### Finding the biaxial strain in the (001) plane that gives Li2BiAsF12 (P-1) a chosen band gap

Using PBE in the unnamed plane-wave code, we look for the biaxial strain in the (001) plane that gives Li2BiAsF12 (P-1) a band gap of 2.789 eV, within 0.007 eV. We are restricted to the settings -0.8, 0, +0.8 and +1.6 %, since these are the only ones for which calculations can be run.

The first run, at 0 %, gives 2.835 eV. That lies above the target, but from one point we cannot yet tell the direction. A second run at +0.8 % gives 2.804 eV.

The last step went the right way but not far enough, so the next run is made further on, at +1.6 %. It gives 2.770 eV. The available settings do not allow the target of 2.789 eV to be met within the tolerance. The two neighbouring settings +0.8 % and +1.6 % bracket it, and +0.8 % comes nearer, with 2.804 eV. A straight line between their results meets the target at about +1.15 %.